Goal: find which of 10 films that contain arsenic has an electron affinity of 3.800 eV, within 0.030 eV. We calculate the electron affinity one candidate at a time with rSCAN in GPAW. We take structures that were relaxed beforehand with PBEsol, not with the method of these calculations.

The band gaps of the candidates come from earlier calculations and are listed below.

```
candidate,crystal structure,film,band gap (eV)
GaAs(10-10),wurtzite,6.9 Å,1.4
CdSnAs2(11-20),R-3m,4.0 Å,1.4
Al4AsP3(010),Cm,9.8 Å,1.2
BeGeAs2(11-20),P3m1,9.5 Å,0.6
AlGa2As3(100),Imm2,10.1 Å,1.0
In2SbAs(11-20),P3m1,8.9 Å,1.3
AlGa2AsP2(11-20),P3m1,7.8 Å,1.5
Ga4Sb2AsP(010),Cm,4.1 Å,1.6
CuAsS(100),Pnma,11.3 Å,0.3
In3Sb2As(010),Imm2,13.5 Å,0.6
```

For films that contain arsenic, earlier results link a larger band gap to a smaller electron affinity in most cases. That guides which candidate comes next.

1. In2SbAs(11-20) goes first, with an electron affinity of 3.924 eV.
2. Too high. We pick AlGa2AsP2(11-20) with a larger band gap of 1.5 eV and obtain 4.234 eV.
3. The result for AlGa2AsP2(11-20) moves away from the target, against the rule of thumb. So the band gap is not all that counts, and we continue. We need a lower value and turn to Ga4Sb2AsP(010), with a larger band gap of 1.6 eV. It returns 3.781 eV.

That settles it. This crystal is the one sought, found after three runs.